Using PBEsol in VASP, calculate the elastic constant C33 of 10 crystals of space group P4/nmm that contain germanium one by one until one comes to 445 GPa within 9 GPa. Formation energy for each candidate, from earlier calculations:

<table>
<tr><th>candidate</th><th>formation energy (eV/atom)</th></tr>
<tr><td>ZrNiGe2</td><td>−0.6620</td></tr>
<tr><td>VSiGe</td><td>−0.3606</td></tr>
<tr><td>ZrPtGe2</td><td>−0.7105</td></tr>
<tr><td>ZrTiGe</td><td>−0.5015</td></tr>
<tr><td>MoSiGe</td><td>−0.4116</td></tr>
<tr><td>HfTiGe</td><td>−0.4544</td></tr>
<tr><td>ZrCoGe2</td><td>−0.6299</td></tr>
<tr><td>TaSiGe</td><td>−0.3798</td></tr>
<tr><td>TiVGe</td><td>−0.6306</td></tr>
<tr><td>WSiGe</td><td>−0.2297</td></tr>
</table>

Guide for the search: among crystals of space group P4/nmm that contain germanium, the formation energy and the elastic constant C33 have mostly risen together in earlier results, a higher formation energy going with a higher elastic constant C33.

1. For ZrTiGe, taken first, the calculated elastic constant C33 is 278 GPa.
2. That is below the target. Moved to a higher formation energy with WSiGe, at −0.2297 eV/atom. Result: 441 GPa.

Match found: this is the crystal that was looked for. Search closed.